# Matching a set Debye temperature among crystals of space group P-6m2 that contain silicon

Among 10 crystals of space group P-6m2 that contain silicon, the search looks for a Debye temperature of 308 K, within 10 K. Each candidate is calculated in turn with PET-OMat-S in UPET. Candidates and their mean nearest-neighbour distance, known from earlier calculations:

\begin{tabular}{lr}
\hline
candidate & mean nearest-neighbour distance (Å) \\
\hline
TaNi6Si4 & 2.30 \\
TiCo6Si5Ge & 2.36 \\
Hf6VSiC4 & 2.37 \\
SiGe & 2.42 \\
Cr4GaSiC2 & 2.12 \\
NaLaNi4Si2 & 2.48 \\
Co5Ni2SiGe3 & 2.33 \\
TiCo6Si2Ge4 & 2.41 \\
NaSmNi4Si2 & 2.47 \\
HfCo6Si3Ge3 & 2.39 \\
\hline
\end{tabular}

The choice is guided by earlier results for crystals of space group P-6m2 that contain silicon: where the mean nearest-neighbour distance is larger, the Debye temperature is mostly lower.

For TiCo6Si2Ge4, the first candidate, the result is 534 K. Above the target. A larger mean nearest-neighbour distance is tried with NaLaNi4Si2 (2.48 Å), which gives 309 K. This is the crystal the search was for, and no further candidate is checked.